We want the volume per atom of SrZrO3 (Pnma) to come to 14.64 Å³, within 0.04 Å³, and ask which share of Sr replaced by Ba achieves this. The answer comes from PBE calculations in CP2K. Only the settings 0, 25, 50 and 75 % are open to calculation, and no values in between can be tried.

At 75 %, the starting point, the result is 15.12 Å³. Starting at an end of the range gave a value that was too high. That leaves a single direction to search in, and the next choice is 50 %. It yields 14.87 Å³. A linear estimate from the last two runs puts the target near 27 %. The nearest setting we can use is 25 %, and it gives 14.61 Å³. This meets the tolerance, and no further runs are needed.